At which biaxial strain in the (001) plane does the minimum direct gap of ZrSi2GeO8 (C2/m) reach 5.04 eV, within 0.01 eV? I answer this question with calculations using HSE06@PBE in GPAW. The geometries come from an earlier relaxation with r2SCAN. The available data are limited to the settings 0, +0.8, +1.6 and +2.4 %.

The first run, at 0 %, gives 5.15 eV.

I began at one end of the range of settings, and the result there was too high. All remaining candidates lie on the opposite side, so the second run uses +1.6 %. It gives 5.04 eV. This meets the target of 5.04 eV within the tolerance, which concludes the search.